The task was to set the thickness of a hydrogen-capped film with (11-20) faces so that Si2GeSn (R3m) had a minimum direct gap of 1.16 eV, within 0.05 eV. Calculations with PBE in SIESTA answered it. The crystal structures had been relaxed with PBEsol before these calculations. The available settings were 4.1, 6.1, 8.1 and 10.2 Å. No others could be used.

At 10.2 Å, the first run gave 1.00 eV.
The first run sat at the edge of the available settings, and its value came out too low. That left one side to search. 6.1 Å came next and gave 1.49 eV.
The runs at 6.1 Å and 10.2 Å bracketed the target. The next run was at 8.1 Å, in between. It gave 1.18 eV.
The result was close enough to the target of 1.16 eV. The search ended after three runs.

The table below lists all runs in the order they were made.

| thickness (Å) | minimum direct gap (eV) |
|---|---|
| 10.2 | 1.00 |
| 6.1 | 1.49 |
| 8.1 | 1.18 |